Calculations with MACE-MPA-0 in MACE were performed for one candidate at a time, to identify which of 9 crystals that contain tin has a transverse speed of sound of 1.93 km/s within 0.10 km/s.

The mean nearest-neighbour distance of each candidate, taken from earlier calculations, is listed below.

| candidate | mean nearest-neighbour distance (Å) |
|---|---|
| TiSi2Ge4SnO16 (Pmm2) | 1.8546 |
| RbKSnI6 (Pc) | 3.0922 |
| MgSnAsP (R3m) | 2.5227 |
| Mg2SnO4 (spinel) | 2.0239 |
| NbGe2Sn (P-4m2) | 2.5918 |
| Mg2SiSnN4 (I-4) | 1.9016 |
| Ba3Nb2SnO9 (P-3m1) | 2.2097 |
| BaSr2Sn3O9 (Cmmm) | 2.2228 |
| SnPb3O (Pm-3m) | 2.7457 |

The choice of candidates relied on earlier results for crystals that contain tin, in which the transverse speed of sound is mostly lower where the mean nearest-neighbour distance is larger.

The first candidate is Ba3Nb2SnO9, with a transverse speed of sound of 2.55 km/s.

The result is too high. The next candidate, MgSnAsP, has a larger mean nearest-neighbour distance (2.5227 Å) and gives 1.90 km/s.

With this result within the tolerance, the search is complete. It required two runs.